The runs below seek the biaxial strain in the (010) plane at which HfGeO4 (Cmmm) has a minimum direct gap of 1.705 eV, within 0.020 eV. All of them were carried out with PBEsol in VASP. The settings available for runs are -2.4, -1.6, -0.8 and 0 %, and each run uses exactly one of them.

The initial run is made at -1.6 % and gives 1.802 eV.

The value is above the target. Since one run alone does not tell in which direction to go, a second one follows at -2.4 %, giving 1.898 eV.

Drawing a straight line through the two most recent results puts the target at about -0.79 %. The closest setting that can be used is -0.8 %, which gives 1.697 eV.

With this the search was complete, since the result is within the tolerance.